This search determined the biaxial strain in the (001) plane at which the maximum zone-centre phonon frequency without LO shift of Si2GeC (P-4m2) equalled 484 cm⁻¹ within 2 cm⁻¹, using GFN1-xTB in tblite. The available settings were limited to -2, -1, 0, +1 and +2 %, and no runs were made at other values.

Starting at 0 %, the calculation returned 491 cm⁻¹.
The result was too high, and by itself it could not show the direction to take. A run at −2 % followed and gave 514 cm⁻¹.
A straight line through the last two runs reached the target at about +0.6 %. The nearest available setting, +1 %, gave 479 cm⁻¹.
Neither 0 % nor +1 % gave a result within the tolerance, although the two settings were neighbours and their results enclosed the target of 484 cm⁻¹. Of the two, +1 % was closer, with 479 cm⁻¹. The target would have been reached at about +0.6 % on a straight line between them.